## Which of the crystals of space group Fm-3m has the wanted effective electron mass?

This search goes through 13 crystals of space group Fm-3m, calculating one effective electron mass at a time with LAK in VASP 6.6.1, until one comes within 0.01 mₑ of 0.45 mₑ. We start from the band gap of each candidate, which earlier calculations have already provided:

```
candidate   band gap (eV)
ScTaSn2O6            2.45
Cs2SnCl6             3.32
La2ScInO6            3.05
Ba2ZrTiO6            2.86
Li2TaNbO6            2.55
Ca2TiPbO6            2.42
Na2TaNbO6            2.52
Cs2AgAsCl6           1.75
Cs2AgSbCl6           1.94
Ca2ZrTiO6            3.10
La2ScGaO6            3.65
Ba2MgTeO6            2.97
Sr2ZrTiO6            3.01
```

The choice of candidate is guided by earlier results for crystals of space group Fm-3m, in which a larger band gap mostly came with a larger effective electron mass. We begin with Cs2AgSbCl6. Its effective electron mass comes out as 0.38 mₑ. Since the result is below the target, we look for a larger band gap. Ca2TiPbO6, at 2.42 eV, gives 0.37 mₑ. With Ca2TiPbO6, the value moved away from the target. The rule of thumb does not hold here, which means the band gap is not all that counts. We continue. Since the result is below the target, we look for a larger band gap. Na2TaNbO6, at 2.52 eV, gives 0.45 mₑ. With a result this close to 0.45 mₑ, this crystal is the answer, found after three runs.